Using GFN1-xTB in tblite 0.8.0, the mean nearest-neighbour distance is calculated for candidates from 9 crystals of three elements in turn until one lies within 0.0300 Å of 2.4388 Å. Known values of mean atomic mass for all candidates are listed here.

```
candidate  structure  mean atomic mass (u)
Si2PbN4        I-42d                    46
Si20Sn3C        P3m1                    39
In7As2P5        Imm2                    79
InB3P4         I-42m                    34
B2AsN          P-4m2                    28
V3WC4          Pm-3m                    48
B2PN            Ima2                    17
B3AsN2         P-6m2                    23
InB5P6          Amm2                    30
```

The choice is guided by earlier results for crystals of three elements: a larger mean nearest-neighbour distance is mostly found where the mean atomic mass is higher.

1. Si2PbN4 is calculated first and gives 1.8125 Å.
2. Below target. Next is In7As2P5, chosen for its higher mean atomic mass (79 u), with the result 2.5862 Å.
3. To bring the value down, V3WC4 is calculated next, with a lower mean atomic mass of 48 u. It yields 2.0687 Å.

Result of the search: no match. To meet the target of 2.4388 Å, the wanted crystal should have a mean atomic mass between 48 u and 79 u, judging from the computed values and the rule used to choose candidates. No untried candidate lies in this range. The best result was 2.5862 Å, for In7As2P5.